# Screening crystals of space group I-4m2 by transverse speed of sound

The question now is which of 11 crystals of space group I-4m2 has a transverse speed of sound of 2.9 km/s, to within 0.1 km/s. I calculate the transverse speed of sound with PET-OMat-S in UPET, one candidate at a time.

For each candidate the mean nearest-neighbour distance is already available from earlier calculations. I list them here.

```json
[
  {"candidate": "In3SbP2", "mean nearest-neighbour distance (Å)": 2.6481},
  {"candidate": "YSc2InN4", "mean nearest-neighbour distance (Å)": 2.2618},
  {"candidate": "Li2NiCuO4", "mean nearest-neighbour distance (Å)": 1.9591},
  {"candidate": "TiNbCoSi2", "mean nearest-neighbour distance (Å)": 2.4400},
  {"candidate": "TiGa2Ag", "mean nearest-neighbour distance (Å)": 2.7471},
  {"candidate": "Sc5Al2InN8", "mean nearest-neighbour distance (Å)": 2.0125},
  {"candidate": "AlGa2AsP2", "mean nearest-neighbour distance (Å)": 2.4074},
  {"candidate": "Zn2CdSeS2", "mean nearest-neighbour distance (Å)": 2.4308},
  {"candidate": "TiNiRuSi2", "mean nearest-neighbour distance (Å)": 2.4175},
  {"candidate": "Hg5TeSe2S2", "mean nearest-neighbour distance (Å)": 2.6823},
  {"candidate": "MgCd2Te3", "mean nearest-neighbour distance (Å)": 2.8444}
]
```

Within crystals of space group I-4m2, earlier results point to a trend: the mean nearest-neighbour distance and the transverse speed of sound mostly move in opposite directions. I choose the next candidate with this in mind. Starting with YSc2InN4, I get 4.4 km/s. Too high, then. I move to TiGa2Ag, whose mean nearest-neighbour distance is larger at 2.7471 Å, and get 1.7 km/s. Drawing a straight line through the two latest points, I expect the target at a mean nearest-neighbour distance of about 2.5314 Å. I take TiNbCoSi2, at 2.4400 Å, the nearest one left, and obtain 3.4 km/s. Since the value lies above the target, I choose a crystal with a larger mean nearest-neighbour distance. This is In3SbP2 (2.6481 Å), which gives 2.2 km/s. I was aiming for 2.9 km/s. By the guiding rule and what I have computed, the mean nearest-neighbour distance of the crystal I am after should lie between 2.4400 Å and 2.6481 Å. None of the remaining candidates sits in that interval, so I end the search. The closest was TiNbCoSi2, at 3.4 km/s.